**Searching crystals that contain tin for a target band gap**

Among 11 crystals that contain tin, we want the one whose band gap lies within 0.10 eV of 4.39 eV. We calculate the band gap for one candidate at a time with r2SCAN, using VASP. Before these calculations, all structures had been relaxed with PBEsol.

The mean atomic mass is already known for every candidate and is listed below.

```
candidate            mean atomic mass (u)
Si3SnO8 (Immm)                         28
BaZr2SnO6 (Pmm2)                       53
Cs2Sn2Br3Cl3 (P4mm)                    85
SnSe2 (I-42d)                          92
SrTi2SnO6 (P4/mmm)                     40
CuPtSn2 (P-3m1)                       124
Si2Sn (P-3m1)                          58
CoCu2Sn (P4mm)                         76
SnSiO4 (I4_1md)                        35
SiGe4Sn (Imm2)                         73
HfW2SnN4O4 (Cm)                        65
```

We rely on a trend seen earlier for crystals that contain tin: where the mean atomic mass is higher, the band gap is mostly smaller. This helps decide which candidate comes next.

Starting with SnSe2, we obtain 1.44 eV.

To bring the value up toward the target, we try a lower mean atomic mass. SnSiO4, at 35 u, gives 3.13 eV.

Too low. We move to a crystal with a lower mean atomic mass, namely Si3SnO8 (28 u), which gives 4.39 eV.

This is close enough to the target, and the search among the candidates ends here after three runs.